The aim is to find, among 15 crystals of space group Cm, a crystal with a band gap of 0.89 eV, to within 0.10 eV. Each candidate is calculated in turn with r2SCAN in the unnamed plane-wave code.

The mean atomic mass is already known for each candidate, as listed below.

| candidate | mean atomic mass (u) |
|---|---|
| Zn2SeS | 60.45 |
| K2TaNbO6 | 44.80 |
| Ga4Sb3As | 89.89 |
| GaIn2AsP2 | 72.71 |
| SiGe3C4 | 36.75 |
| Cu3Ag6Pd3Sn4 | 102.00 |
| In6Sb3As2P | 102.92 |
| Ga6Sb3As2P | 80.37 |
| In6Sb3PN2 | 92.77 |
| Al6Sb3As2P | 59.00 |
| Ga2SbAs | 84.03 |
| Li3AlGa2O6 | 23.60 |
| Mg2Al3GaO8 | 23.38 |
| SiGe2Sn3N8 | 45.82 |
| AlSb | 74.37 |

Guide for the choice: in earlier results for crystals of space group Cm, crystals with a higher mean atomic mass have mostly had a smaller band gap.

1. The first candidate is In6Sb3As2P, and its band gap comes out as 0.00 eV.
2. The result is below the target. Next is Ga2SbAs, whose mean atomic mass is lower at 84.03 u. It gives 0.15 eV.
3. Below the target, so the next candidate should have a lower mean atomic mass. AlSb, at 74.37 u, gives 0.00 eV.
4. The run for AlSb goes against the tendency. Other factors besides the mean atomic mass matter. Since the value falls short, I move to a lower mean atomic mass and choose Al6Sb3As2P (59.00 u). The result is 1.06 eV.
5. The linear estimate from the last two runs is a mean atomic mass near 61.47 u. The closest remaining candidate is Zn2SeS, at 60.45 u. It gives 2.30 eV.
6. Contrary to the rule of thumb, the result for Zn2SeS drifted away from the target. The mean atomic mass is not the only factor. A higher mean atomic mass should lower the result, so we calculate GaIn2AsP2, with 72.71 u, and find 0.84 eV.

It matches the target of 0.89 eV, and I stop after six runs.